**Which strain along [001] under uniaxial stress puts the density of Zr2HfTiO8 (P-42m) where I want it**

I am searching for the strain along [001] under uniaxial stress that brings the density of Zr2HfTiO8 (P-42m) to 6.83 g/cm³, within 0.01 g/cm³. Each run is an optB88-vdW calculation in VASP. For this, I am restricted to runs at -3, -2, -1 and 0 %.

At −1 % the result is 6.80 g/cm³. Result is too low. From physics, stretching a crystal usually lowers its density. Next I ran −3 %, and it gave 6.86 g/cm³. The last two runs, joined by a straight line, point to about −2.0 %. The closest I can take is −2 %, which gives 6.83 g/cm³. Close enough to 6.83 g/cm³. Search done.